To find the pressure that gives NaPTeSe (P3m1) a mean nearest-neighbour distance of 2.4845 Å within 0.0040 Å, I ran PBEsol calculations in VASP. The setup allows runs at 0, 1.5, 3 and 4.5 GPa and at no other settings.

Run one, at 0 GPa: 2.5640 Å.

The value so far is too high. Since pressure usually brings the atoms closer together, the next run was 1.5 GPa, which gave 2.5327 Å.

From a straight line through the last two points, the target falls at about 3.8 GPa. At 4.5 GPa, the nearest setting, the result is 2.4864 Å.

This meets the target of 2.4845 Å within the tolerance, and the search stops after three runs.